Goal: among 12 crystals that contain lanthanum, find one with a density of 9.8 g/cm³ within 0.1 g/cm³. Each candidate is calculated in turn with PBE+D3(BJ) using GPAW. For guidance, the known mean atomic mass of each candidate appears in the following table.

```
candidate,mean atomic mass (u)
LaLuO3 (P3m1),72.4
LaCuBi2Se5 (P3m1),112.8
LaVAs2Cl2 (Pm),68.4
LaSnPb2 (P4/mmm),168.0
LaP (rock salt),84.9
LaAs (rock salt),106.9
LaSb (rock salt),130.3
LaBiS2O (P4/nmm),85.6
LaYTe6 (Amm2),124.2
LaNbS4 (Cm),60.0
La2CuS4 (I4/mmm),67.1
LaSbTe4 (P-6m2),128.5
```

Among crystals that contain lanthanum, earlier results show that a higher mean atomic mass mostly goes with a higher density, and the choice follows this. With LaNbS4 as the starting point, the result is 4.4 g/cm³. Since the result falls short of the target, LaSnPb2 follows, with a higher mean atomic mass of 168.0 u, and yields 9.8 g/cm³. The search ends here, after two runs: this crystal meets the target, 9.8 g/cm³.